The question here is which of 11 films that contain phosphorus has an ionisation energy of 5.541 eV, to within 0.070 eV. I calculated the ionisation energy of the candidates one after another with r2SCAN, using the unnamed plane-wave code. The following table gives the previously calculated mean nearest-neighbour distance for each candidate.

<table>
<tr><th>candidate</th><th>crystal structure</th><th>film</th><th>mean nearest-neighbour distance (Å)</th></tr>
<tr><td>Cd2Ge2As3P(110)</td><td>–</td><td>8 Å, P at the surface</td><td>2.417</td></tr>
<tr><td>Ga2InAsP2(010)</td><td>Imm2</td><td>12.0 Å</td><td>2.400</td></tr>
<tr><td>InP(110)</td><td>zinc blende</td><td>16.9 Å</td><td>2.540</td></tr>
<tr><td>AlGaInP3(010)</td><td>Imm2</td><td>5.9 Å</td><td>2.388</td></tr>
<tr><td>Al2Ga2AsP3(010)</td><td>Cm</td><td>5.9 Å</td><td>2.349</td></tr>
<tr><td>MgZn2P2(11-20)</td><td>P-3m1</td><td>9.8 Å</td><td>2.438</td></tr>
<tr><td>NaSnP(11-20)</td><td>P6_3mc</td><td>9.8 Å</td><td>2.664</td></tr>
<tr><td>La5As4P(010)</td><td>Immm</td><td>6.1 Å</td><td>2.959</td></tr>
<tr><td>RhP2(100)</td><td>P2_1/c</td><td>10.6 Å</td><td>2.221</td></tr>
<tr><td>AlP(11-20)</td><td>wurtzite</td><td>9.7 Å</td><td>2.334</td></tr>
<tr><td>In5Sb2AsP2(010)</td><td>Cm</td><td>6.5 Å</td><td>2.617</td></tr>
</table>

Among films that contain phosphorus, a larger mean nearest-neighbour distance has in earlier calculations mostly gone together with a lower ionisation energy, and I relied on this to choose the next candidate.

My first calculation was for Ga2InAsP2(010), giving 5.268 eV.

With the result too low, I selected AlP(11-20), which has a smaller mean nearest-neighbour distance of 2.334 Å. It yielded 6.036 eV.

A straight line through the last two results puts the target at a mean nearest-neighbour distance of about 2.377 Å. Of the remaining candidates, AlGaInP3(010) comes closest, at 2.388 Å, and it gave 5.551 eV.

This agrees with 5.541 eV within the tolerance, so no further candidates needed to be examined.